Finding the strain along [0001] under uniaxial stress at which BaTiO3 (R3m) reaches a target mean nearest-neighbour distance

We want the strain along [0001] under uniaxial stress at which BaTiO3 (R3m) has a mean nearest-neighbour distance of 2.0655 Å. A tolerance of 0.0004 Å is allowed. The runs use PW91 in VASP 6.6.1. The available settings are -4.5, -3, -1.5 and 0 %. No other values can be run.

At 0 %, the first run gives 2.0596 Å.
As the first run was made at an end of the range and fell short, there is just one direction left to explore. Trying -3 % gives 2.0655 Å.
The result lies within the tolerance, so the search is over.